This search varies the biaxial strain in the (010) plane for Mn4AlGaB4 (C2/m) until its volume per atom comes within 0.010 Å³ of 9.359 Å³. Each run uses PBE in GPAW 26.7.0. Runs are possible only at 0, +0.5, +1 and +1.5 %.

A run at +1.5 % opens the search with 9.423 Å³.

The value so far is too high. Since stretching a crystal usually gives it more volume, the next run uses +0.5 %. It gives 9.288 Å³.

The last two runs, joined by a straight line, point to about +1.03 %. The next run, at +1 %, the nearest available setting, gives 9.355 Å³.

This lies within the tolerance, so the search ends after three runs.

Here are the runs, listed in the order in which they were carried out.

| strain (%) | volume per atom (Å³) |
|---|---|
| 1.5 | 9.423 |
| 0.5 | 9.288 |
| 1 | 9.355 |